# Screening of crystals that contain scandium for a set formation energy

SevenNet-0 calculations in SevenNet are run one candidate at a time to find which of 14 crystals that contain scandium has a formation energy of -1.74 eV/atom, within 0.10 eV/atom. Earlier calculations give the mean nearest-neighbour distance for each candidate, as listed below.

| candidate | structure | mean nearest-neighbour distance (Å) |
|---|---|---|
| ScTaO4 | Cmc2_1 | 1.97 |
| ScTaO4 | P2_1 | 2.03 |
| ScAgS2 | P3m1 | 2.53 |
| ScInSi2O7 | C2/m | 1.73 |
| ScAl3N4 | P3m1 | 1.93 |
| ScGa3Ge2S8 | C222 | 2.41 |
| ScGa2InN4 | P2/m | 2.20 |
| ScAlGaInSe6 | Cm | 2.54 |
| Sc2Al2GeC2 | R3m | 2.20 |
| Sc4AlGaN6 | P4/nmm | 2.13 |
| Sc6GaN7 | C2/m | 2.21 |
| ScBAs2 | Amm2 | 2.20 |
| ScTaGe2O6 | Pmm2 | 1.94 |
| Y2Sc2AlInN6 | C2 | 2.21 |

Earlier results for crystals that contain scandium show that those with a larger mean nearest-neighbour distance mostly have a higher formation energy, and this guides the choice.

The search begins with ScTaO4 (P2_1), which gives -3.20 eV/atom.

Too low. Next comes Sc6GaN7, whose mean nearest-neighbour distance is larger at 2.21 Å, and it gives -1.69 eV/atom.

This matches the target of -1.74 eV/atom within the tolerance, and after two runs the crystal sought has been found.